Calculations with MACE-MPA-0 in MACE 0.3.16 are made for one candidate at a time, to find which of 14 crystals of space group P2_1 has a minimum optical phonon frequency of 134.23 cm⁻¹ within 2.00 cm⁻¹. The candidates are listed below together with their bulk modulus, taken from earlier calculations.

```
candidate  bulk modulus (GPa)
NiPdSi2                161.68
CoIrGe2                123.10
Ge4SnC                  68.73
CrAlCoSb               104.12
GaRu2P                 166.03
CoRuSi2                217.52
Pd2TeSe3                62.25
CrMoSiGe               176.21
CoPdSi2                197.10
LuNbO4                 179.44
CoPtSi2                206.98
CoPtSiGe               147.61
Fe2BSb                 107.87
YTaO4                  157.40
```

It is known from earlier results for crystals of space group P2_1 that the minimum optical phonon frequency is mostly higher when the bulk modulus is higher. The search is directed accordingly. The first candidate is CoPtSi2, for which a minimum optical phonon frequency of 80.14 cm⁻¹ is obtained. This is too low, so a crystal with a higher bulk modulus is taken next: CoRuSi2, with 217.52 GPa. It gives 135.03 cm⁻¹. The target is met by this crystal, so no further candidates are examined.